**Which share of Si replaced by Cd gives CoSi2 (fluorite) the desired density of states near the Fermi level**

We seek the share of Si replaced by Cd that brings the density of states near the Fermi level of CoSi2 (fluorite) to 0.59 states/eV per atom. The tolerance is 0.01 states/eV per atom. Calculations use v2-sregTM in VASP 6.6.1. The crystal structures were relaxed with r2SCAN beforehand. Calculations are available only at 0, 6.25, 12.5 and 25 %.

A first run at 0 % yields 0.36 states/eV per atom. The search began at an end of the available settings. That result falls short of the target. The next candidate is 12.5 %, on the only side left. It yields 0.46 states/eV per atom. A straight line through the last two runs reaches the target at about 28.7 %. The nearest available setting is 25 %. It gives 0.59 states/eV per atom. The tolerance is met, and the search ends here.